This section identifies a crystal among 12 crystals that contain boron whose effective electron mass equals 0.49 mₑ within 0.02 mₑ. Each candidate is calculated in turn with rev-vdW-DF2 in Quantum ESPRESSO 7.5. The table below gives the minimum direct gap of every candidate from earlier calculations.

```
candidate          minimum direct gap (eV)
Al2GaBN4 (P3m1)                        1.6
B6PN5 (P-6m2)                          0.4
Al2B2AsN3 (P-6m2)                      0.6
In2B3N5 (Fmm2)                         2.5
Al3B5N8 (Amm2)                         2.5
GaBN2 (P-62m)                          2.4
AlBN2 (Pmma)                           2.6
AlB3SbN3 (Imm2)                        1.8
Ga2B2PN3 (Pmm2)                        1.5
InB2N3 (P6_3/mcm)                      2.3
AlGa2BN4 (P-6m2)                       1.5
AlB3N4 (Pm)                            3.6
```

For crystals that contain boron, a larger minimum direct gap mostly goes with a larger effective electron mass in earlier results. We use this trend to choose the next candidate.

We start with Al2GaBN4 and obtain an effective electron mass of 0.33 mₑ. This is too low, so we turn to a crystal with a larger minimum direct gap: GaBN2, with a minimum direct gap of 2.4 eV, gives 0.40 mₑ. A straight line through the last two results puts the target at a minimum direct gap of about 3.4 eV. Of the remaining candidates, AlB3N4 comes closest (3.6 eV) and gives 0.67 mₑ. From a straight line through the two most recent results, the target corresponds to a minimum direct gap of about 2.8 eV. The closest remaining crystal is AlBN2 (2.6 eV), with a result of 0.49 mₑ. The crystal thus meets the target of 0.49 mₑ, and no further candidate is needed.